**Finding the strain along [100] under uniaxial stress that gives Al2Ga2BiAs3 (Pm) a chosen transverse strain**

GFN1-xTB calculations in tblite are used to find the strain along [100] under uniaxial stress at which the transverse strain of Al2Ga2BiAs3 (Pm) equals -0.24 % to within 0.03 %. Runs are available at -1, -0.5, +0.5 and +1 % and at no other settings.

Starting at +0.5 %, we get a result of -0.15 %.
The value obtained so far is too high. Since a crystal that is stretched in one direction usually shrinks across it, the next run uses +1 %, which gives -0.31 %.
The target of -0.24 % is bracketed by the results of the adjacent settings +0.5 % and +1 %, and neither result lies within the tolerance. This ends the search without a match. The best available is +1 %, with -0.31 %, while a straight line between the two results gives about +0.78 % as the setting that would reach the target.